We look for the biaxial strain in the (0001) plane that brings the volume per atom of NaLiTaNbO6 (R3) to 11.305 Å³ (tolerance 0.020 Å³), calculating with PBE in VASP 6.6.1. Settings available for runs: -2.4, -1.6, -0.8 and 0 %. Intermediate values are not covered.

The search begins at 0 %, with a result of 11.683 Å³. The current result is too high, and stretching a crystal usually gives it more volume. The search therefore moves to -0.8 % and obtains 11.553 Å³.

A linear estimate from the last two points puts the target near -2.33 %. We run at -2.4 %, the closest setting, and get 11.304 Å³. That is close enough to the target of 11.305 Å³, and no further runs are needed.